A search among crystals that contain aluminium for a chosen bulk modulus

In this section I look among 11 crystals that contain aluminium for one whose bulk modulus is 73.59 GPa, to within 5.00 GPa. Each candidate was calculated in turn with PET-OMat-S, using UPET 0.3.1.

I begin with the mean nearest-neighbour distance of the candidates, known from earlier calculations and given in the table below.

```
candidate,structure,mean nearest-neighbour distance (Å)
Al4CoNi2Cu,Pmmm,2.496
AlNi2Cu,Pmm2,2.494
Al2NiO4,spinel,1.938
Ti2AlCu,Pmmm,2.615
AlAgSeS,Cc,2.384
LiAlAg2,Heusler,2.744
TiAlN2,P3m1,1.941
Al2Ga3Sb2As3,R3m,2.529
Sc5AlN6,C2/m,2.202
NbAl10Co,R-3,2.706
Al2In3SbAs4,R3m,2.600
```

In earlier results for crystals that contain aluminium, the mean nearest-neighbour distance and the bulk modulus have mostly moved in opposite directions, a larger mean nearest-neighbour distance going with a lower bulk modulus. I follow this trend in picking the next candidate. The search starts with Al4CoNi2Cu. Its bulk modulus is 149.54 GPa. Since the value exceeds the target, the next candidate should have a larger mean nearest-neighbour distance. I chose LiAlAg2 (2.744 Å) and obtained 71.11 GPa. With this, I have found the crystal sought. The search took two runs.